### Lattice parameter c of W2Te3Se (P-3m1) as a function of pressure

Target: a lattice parameter c of 26.700 Å (within 0.040 Å) for W2Te3Se (P-3m1). The pressure is varied and each setting is calculated with PBE+D3(BJ) in VASP. The answer is limited to the computed settings, which are 0, 1, 2 and 4 GPa.

At 4 GPa, the starting point, the result is 26.163 Å. The value so far is too low. Since pressure usually shortens the lattice parameters, the next run uses 2 GPa, which gives 26.503 Å. A linear estimate through the last two points gives about 0.8 GPa, so the next run is at 1 GPa. It yields 26.727 Å. This is within the tolerance of the target, and the search ends after three runs.

Below is a list of all runs, in the order in which they were made.

```
pressure (GPa)   c (Å)
4               26.163
2               26.503
1               26.727
```